Which of the crystals that contain cobalt has the wanted formation energy

The aim is to find, among 12 crystals that contain cobalt, a crystal whose formation energy is −0.3681 eV/atom, to within 0.0400 eV/atom. Candidates are calculated one after the other using PBEsol in GPAW. The table below lists the mean nearest-neighbour distance of each candidate, taken from earlier calculations.

```json
[
  {"candidate": "CoRu2 (P-62m)", "mean nearest-neighbour distance (Å)": 2.5553},
  {"candidate": "Be2GaCo4Ge (R-3m)", "mean nearest-neighbour distance (Å)": 2.3453},
  {"candidate": "Co4Ag5Sn3 (P3m1)", "mean nearest-neighbour distance (Å)": 2.5966},
  {"candidate": "In2CoNiBi2 (R3m)", "mean nearest-neighbour distance (Å)": 2.6637},
  {"candidate": "Al4CoRh2Ru (P4mm)", "mean nearest-neighbour distance (Å)": 2.5339},
  {"candidate": "NbCoB (P-62m)", "mean nearest-neighbour distance (Å)": 2.2607},
  {"candidate": "TiCoCu2 (Pmmm)", "mean nearest-neighbour distance (Å)": 2.3698},
  {"candidate": "CoSnO3 (R-3)", "mean nearest-neighbour distance (Å)": 2.0341},
  {"candidate": "Fe3Co2Cu7 (P-4m2)", "mean nearest-neighbour distance (Å)": 2.4799},
  {"candidate": "NbMnCo3Cu3 (P-4m2)", "mean nearest-neighbour distance (Å)": 2.5251},
  {"candidate": "MnCo2Ge (Heusler)", "mean nearest-neighbour distance (Å)": 2.4543},
  {"candidate": "In2Co3Ni (Amm2)", "mean nearest-neighbour distance (Å)": 2.5255}
]
```

The choice here is guided by earlier results for crystals that contain cobalt, where a larger mean nearest-neighbour distance has mostly come with a higher formation energy.

1. A first calculation for In2Co3Ni yields a formation energy of 0.1318 eV/atom.
2. Too high. Moving to a smaller mean nearest-neighbour distance, the next choice is Be2GaCo4Ge (2.3453 Å), which yields −0.3577 eV/atom.

That matches −0.3681 eV/atom within the tolerance, so this crystal is the one sought, found after two runs.